Which of the crystals that contain scandium has the wanted density of states near the Fermi level

Which of 10 crystals that contain scandium has a density of states near the Fermi level of 0.58 states/eV per atom, within 0.02 states/eV per atom? We calculate the density of states near the Fermi level one candidate at a time with r2SCAN+rVV10 in VASP. The structures were relaxed beforehand with PBE. The mean atomic mass of each candidate is already known:

| candidate | mean atomic mass (u) |
|---|---|
| ScSi4Sn3 (Pm-3m) | 64.2 |
| Sc3TiN4 (Pm-3m) | 29.8 |
| ScTiBi2O6 (R3) | 60.7 |
| YScSb4 (Amm2) | 103.5 |
| Sc2MnS4Cl2 (I4/mmm) | 38.2 |
| Sc2AlP3 (Immm) | 35.0 |
| ScAg (CsCl type) | 76.4 |
| ScNbVMo (Pm) | 71.2 |
| ScVC2 (R-3m) | 30.0 |
| ScHfRu2 (P4/mmm) | 106.4 |

Earlier results show a trend for crystals that contain scandium. A higher mean atomic mass usually comes with a higher density of states near the Fermi level. We choose candidates with this in mind. First candidate: Sc2AlP3, with 0.09 states/eV per atom. That falls short. A higher mean atomic mass should help, so we take ScAg with 76.4 u. It yields 0.73 states/eV per atom. From the last two results, a straight line gives about 66.7 u for the mean atomic mass. We take ScSi4Sn3 (64.2 u) and get 0.58 states/eV per atom. The result meets the target of 0.58 states/eV per atom, so this is our crystal.